Goal: a density of 1.988 g/cm³, within 0.200 g/cm³, among 15 crystals that contain magnesium. Candidates are run singly with PBEsol in VASP 6.6.1. Each candidate's mean atomic mass is known in advance:

```
candidate         mean atomic mass (u)
MgTiF4 (P4/mmm)                  24.69
MgS (P6_3mc)                     28.18
BaMgSbF (P4/nmm)                 75.60
MgSnSb2 (P-4m2)                  96.63
MgPt2O3 (P-3m1)                  77.08
MgBH5 (Immm)                      5.74
Mg3Te (I4/mmm)                   50.13
MgH2 (P-1)                        8.77
MgGaF5 (Pm)                      27.00
GdMg (CsCl type)                 90.78
MgI2 (fluorite)                  92.70
MgGaF5 (P2/m)                    27.00
MgH2 (Pnnm)                       8.77
Mg7ZnS8 (P1)                     30.75
MgBe3 (Fm-3m)                    12.84
```

Among crystals that contain magnesium, a higher mean atomic mass has mostly gone with a higher density in earlier results. The search uses this to choose candidates. Candidate one, GdMg, yields 5.579 g/cm³. The result is above target. Next is Mg3Te, with a lower mean atomic mass of 50.13 u, giving 3.562 g/cm³. A straight-line estimate gives a mean atomic mass of about 18.41 u. Of the remaining candidates, MgBe3 at 12.84 u is nearest. Result: 1.973 g/cm³. That meets the target within the tolerance. This crystal is the one sought, and the search ends here.